At which pressure does the lattice parameter c of BaCaTi2O6 (P4/mmm) reach 7.6991 Å, within 0.0090 Å? Rigid-ion Morse calculations in LAMMPS 22 Jul 2025 answer this. The entries for this crystal cover 0, 4, 8 and 12 GPa and no other settings.

A first calculation at 4 GPa yields 7.8113 Å.

The last result is too high. As pressure usually shortens the lattice parameters, the next candidate is 12 GPa, whose run gives 7.7013 Å. With this run the target of 7.6991 Å is reached within the tolerance, after two runs in all.